We are looking among 10 crystals that contain yttrium for one with a band gap of 2.66 eV, give or take 0.10 eV. Each candidate is calculated separately with PBE in GPAW. We used structures already relaxed with PBEsol and did not relax them again. The mean atomic mass of each candidate is already known and listed here.

\begin{tabular}{lrr}
\hline
candidate & structure & mean atomic mass (u) \\
\hline
Y2Ti2O7 & Fd-3m & 35 \\
Y2AlRe2Sb & Amm2 & 116 \\
YSc2InO6 & R3 & 39 \\
Y2TeSe & R-3m & 96 \\
LaYGa4Pt4 & P4mm & 129 \\
YTaO4 & I-4m2 & 56 \\
YAlO3 & cubic perovskite & 33 \\
YScAl2In2N6 & P3m1 & 42 \\
YTaO4 & Cmmm & 56 \\
YSc2InN4 & P2/m & 44 \\
\hline
\end{tabular}

We can use what is known for crystals that contain yttrium. In earlier results, those with a higher mean atomic mass mostly had a smaller band gap, so that is how we pick.

We start with Y2AlRe2Sb: 0.00 eV.

That is too low, so the next pick has a lower mean atomic mass: YTaO4 (I-4m2), at 56 u. It gives 2.64 eV.

That matches the target 2.66 eV within the tolerance, so this is the crystal we wanted.